Our goal here is a strain normal to the plane of 1.5 % for Sc2Se3 (Pnma), within 0.2 %. We vary the biaxial strain in the (100) plane and calculate each setting with PBE in VASP 6.6.1. The settings we can actually compute are -2, -1, +1 and +2 %, and that is the full list.

We begin with -1 %, which gives 0.8 %. Right now we are too low. Here the physics helps: a crystal that is stretched in a plane usually gets thinner across it. That points us to -2 %, which gives 1.6 %. We are within the tolerance now, so we can stop. In total it takes two runs.